Finding the share of S replaced by Se at which Li2GeS3 (Cc) reaches a chosen mean nearest-neighbour distance

The aim here is to find the share of S replaced by Se at which the mean nearest-neighbour distance of Li2GeS3 (Cc) reaches 2.32 Å, within 0.01 Å. This is done with calculations using PBE in GPAW. Only a fixed set of settings is available for the runs, namely 0, 33.3, 66.7, 83.3 and 100 %.

The value at 0 %, the first setting tried, is 2.28 Å. Since the first result was too low and it came from the setting at the very end of the range, the search had to move in the only direction left. This led to 66.7 %, which gave 2.40 Å. From the last two runs, a straight line would reach the target near 22 %. Since the nearest available setting is 33.3 %, the next run uses it and gives 2.31 Å. This result is close enough to the target of 2.32 Å, and the search stops after three runs.